The question was which of 13 point defects in crystals that contain cadmium comes to a defect formation energy of 2.6 eV, within 0.1 eV. I calculated the defect formation energy one candidate at a time with PET-OMAD-S in UPET 0.3.1.

The following table gives the maximum shift of a host atom of all the candidates, as found in earlier calculations.

| candidate | crystal structure | defect | max. shift of a host atom (Å) |
|---|---|---|---|
| Cd2TeS | P3m1 | Li interstitial, −0.75% biaxial strain in the (0001) plane, cell of 37 atoms | 0.131 |
| ZnCd5Se3S3 | P3m1 | Li interstitial, cell of 49 atoms | 0.133 |
| Zn5Cd5Te8S2 | Cm | Cd vacancy (site 4 of 5), cell of 39 atoms | 0.318 |
| CdHgTeSe | R3m | Hg-on-Se antisite, cell of 28 atoms | 0.341 |
| MgZnCd4S6 | P3m1 | S vacancy (site 2 of 6), cell of 35 atoms | 0.687 |
| ZnCd3Te4 | P-43m | Cd-on-Zn antisite, cell of 32 atoms | 0.145 |
| Ti2Cd | I4/mmm | Cd vacancy, cell of 26 atoms | 0.110 |
| Na5Cd2As3 | I4/mmm | Na interstitial, cell of 31 atoms | 0.209 |
| CdSnTeSe | R3m | Sn-on-Te antisite, cell of 28 atoms | 0.210 |
| MgZnCdO3 | Cm | Zn interstitial, cell of 37 atoms | 0.370 |
| Zn3CdSeS3 | Cm | S interstitial, cell of 33 atoms | 0.911 |
| Cd4HgS5 | R3m | S vacancy (site 3 of 5), cell of 29 atoms | 1.046 |
| CdHgSeS | R3m | Se vacancy, cell of 27 atoms | 0.733 |

For point defects in crystals that contain cadmium, earlier results show the maximum shift of a host atom and defect formation energy mostly rise together: where the maximum shift of a host atom is larger, the defect formation energy is mostly higher as well. That guided the choice.

To begin with I took the Sn-on-Te antisite in CdSnTeSe, which gave 1.3 eV.

Being too low, the result pointed to a crystal with a larger maximum shift of a host atom. That was the S vacancy in MgZnCd4S6, at 0.687 Å, with a result of 2.5 eV.

That matches 2.6 eV, so this crystal is the one the search was after.